Matching a target formation energy within crystals that contain bromine

Goal: among 12 crystals that contain bromine, find one whose formation energy is -0.88 eV/atom, allowing 0.05 eV/atom either way. We run PBEsol in VASP for one candidate at a time. For each candidate, the mean nearest-neighbour distance is already known from earlier calculations:

```
candidate      structure  mean nearest-neighbour distance (Å)
Cs2GeSnBr3Cl3       Pmmm                                 2.93
Na2CuPbBr6         Fm-3m                                 2.81
RbVBr3          P6_3/mmc                                 2.81
FeNiP2Br2             Pm                                 2.25
BaPbBr6             R-3m                                 2.83
RbAuBr4           P2_1/c                                 2.62
K2SeI3Br3            R3m                                 2.89
K2SnI4BrCl          I4mm                                 2.96
Cs2Pb2IBr2Cl3       Pmm2                                 3.06
K5Br2Cl3            Immm                                 3.14
Cs2HgGeBr6        P4/mmm                                 2.95
Mn2PBr              P3m1                                 2.32
```

Among crystals that contain bromine, a larger mean nearest-neighbour distance has mostly gone together with a lower formation energy in earlier results, which helps guide the choice here.

First up is Cs2HgGeBr6, with a formation energy of -1.20 eV/atom.

To bring the value up, we choose a crystal with a smaller mean nearest-neighbour distance, namely Na2CuPbBr6 (2.81 Å). The result is -0.95 eV/atom.

Too low, so the next candidate should have a smaller mean nearest-neighbour distance. We take RbAuBr4 (2.62 Å) and get -0.89 eV/atom.

The result falls inside the tolerance, so this crystal is the one we were after.